One at a time, 13 crystals that contain bismuth are calculated with r2SCAN in VASP 6.6.1 until one shows a density of 5.578 g/cm³, within 0.200 g/cm³.

Listed below is the mean atomic mass of every candidate, which is known in advance.

| candidate | mean atomic mass (u) |
|---|---|
| YNiBi (half-Heusler) | 119 |
| Ni6Sn2BiSb (Pmm2) | 92 |
| Na2NbBiO6 (Fm-3m) | 44 |
| Ba2RuBiO6 (Fm-3m) | 68 |
| Cd3BiAs2N (P-6m2) | 101 |
| NaLiHf4Bi2O12 (Pm) | 68 |
| ErNiBi (half-Heusler) | 145 |
| Cu3BiS4 (I-42m) | 66 |
| CsRbAgBiF6 (F-43m) | 65 |
| Ge3Bi2O9 (P6_3/m) | 56 |
| CuBiSe2 (R-3m) | 108 |
| BaBiO3 (Fm-3m) | 79 |
| SrCd2Bi2 (P-3m1) | 146 |

Among crystals that contain bismuth, a higher mean atomic mass has mostly gone with a higher density in earlier results, and this guides the search.

The first candidate is SrCd2Bi2, and its density comes out as 7.410 g/cm³. Next, because the value is too high, comes CuBiSe2, whose mean atomic mass of 108 u is lower. Its result is 7.970 g/cm³. Here the rule of thumb fails: CuBiSe2 moved the result away from the target, and the mean atomic mass is clearly not all that counts. The search proceeds. With the result above the target, CsRbAgBiF6 is chosen for its lower mean atomic mass of 65 u. It gives 5.351 g/cm³. Too low a result calls for a higher mean atomic mass, and NaLiHf4Bi2O12, with 68 u, gives 8.765 g/cm³. With the result above the target, Cu3BiS4 is chosen for its lower mean atomic mass of 66 u. It gives 5.424 g/cm³. Since this is within the tolerance of the target value, this crystal is the one that was looked for, found after five runs.